**Matching a desired elastic constant C11 within a set of crystals of space group R3m**

The question here is which of 11 crystals of space group R3m has an elastic constant C11 of 122 GPa, to within 10 GPa. I calculated the elastic constant C11 of the candidates one after another with PET-OMat-S, using UPET 0.3.1. The volume per atom of every candidate is known from earlier calculations and is given in the following table.

\begin{tabular}{lr}
\hline
candidate & volume per atom (Å³) \\
\hline
KLaTeS & 34.2 \\
In2CS & 21.5 \\
Zr2W2C3 & 12.8 \\
LiSbTe2 & 37.0 \\
B7Sb2As2P3 & 14.2 \\
FeCoNiPd & 12.4 \\
Ga7Sb2As2P3 & 24.2 \\
Si11GeC2 & 17.6 \\
HfTiGe & 20.0 \\
Al7Sb2As2P3 & 24.1 \\
ScAl2InN4 & 10.3 \\
\hline
\end{tabular}

The choice of candidates was guided by earlier results for crystals of space group R3m, in which a larger volume per atom was mostly accompanied by a lower elastic constant C11. I started the search with B7Sb2As2P3, whose elastic constant C11 came out as 277 GPa. The result lies above the target, which calls for a larger volume per atom. I took Ga7Sb2As2P3, at 24.2 Å³, and its calculation gave 109 GPa. A linear estimate from the last two results places the target near a volume per atom of 23.4 Å³. The nearest remaining candidate is Al7Sb2As2P3, with 24.1 Å³, which gave 115 GPa. This crystal is therefore the one I was looking for.